**Picking a crystal by its band gap from crystals that contain gallium**

Which of 9 crystals that contain gallium has a band gap of 0.8 eV, within 0.1 eV? I calculate the band gap with G0W0@PBE in VASP 6.6.1, one candidate at a time. For the structures themselves I relied on a prior relaxation with PBE. I list the known mean atomic mass for each candidate here.

| candidate | structure | mean atomic mass (u) |
|---|---|---|
| Al2GaAs2P | I-4m2 | 50.8 |
| Ga4AsP3 | Amm2 | 55.8 |
| AlGa2N3 | P-3m1 | 34.7 |
| Ga2SbP | P-4m2 | 73.0 |
| ScAlGa2N4 | Pm | 33.4 |
| Na2AlGaO4 | P-3m1 | 25.8 |
| Sc2GaInO6 | R3 | 37.0 |
| YGa2InO6 | Cm | 43.9 |
| AlGaCu2O4 | P-3m1 | 36.0 |

To pick candidates, I rely on what earlier results show for crystals that contain gallium: those with a higher mean atomic mass mostly have a smaller band gap. I begin the search with AlGa2N3 and obtain 2.4 eV. I need a lower value, so I go to a crystal with a higher mean atomic mass. For Al2GaAs2P, with 50.8 u, I get 2.0 eV. This is too high, so I take a crystal with a higher mean atomic mass next: Ga2SbP, whose mean atomic mass is 73.0 u. It gives 0.7 eV. This is the crystal I was after, which ends the search.